**Finding the biaxial strain in the (110) plane at which ZnSiAs2 (I-42d) reaches a target mean nearest-neighbour distance**

The goal is a mean nearest-neighbour distance of 2.3694 Å for ZnSiAs2 (I-42d), within 0.0030 Å, by adjusting the biaxial strain in the (110) plane. The runs below were done with HSE06 in VASP 6.6.1. Only the following settings can be run: -3.6, -2.4, -1.2 and 0 %.

Starting at -2.4 %, the calculation gives 2.3515 Å. So far the result is too low, and because stretching a crystal usually moves its atoms apart, the search moves to -1.2 %. That run gives 2.3688 Å. That is within tolerance of the target, so the search stops here.